Finding the biaxial strain in the (0001) plane that gives NbN (NiAs type) the wanted Fermi velocity

We looked for the biaxial strain in the (0001) plane at which the Fermi velocity of NbN (NiAs type) comes to 4.43 ×10⁵ m/s, give or take 0.02 ×10⁵ m/s. All runs were done with r2SCAN in the unnamed plane-wave code. The available runs cover -2, -1, 0, +1 and +2 %, and nothing in between or beyond.

The first run, at 0 %, gives 4.52 ×10⁵ m/s. That is too high, and one run doesn't show which way to go, so a second run follows at +1 %. It gives 4.61 ×10⁵ m/s.

From the last two runs, a linear estimate gives roughly -1.0 %. The next run is at -1 %, the nearest available, and gives 4.44 ×10⁵ m/s. This is close enough to the target of 4.43 ×10⁵ m/s, and the search ends after three runs.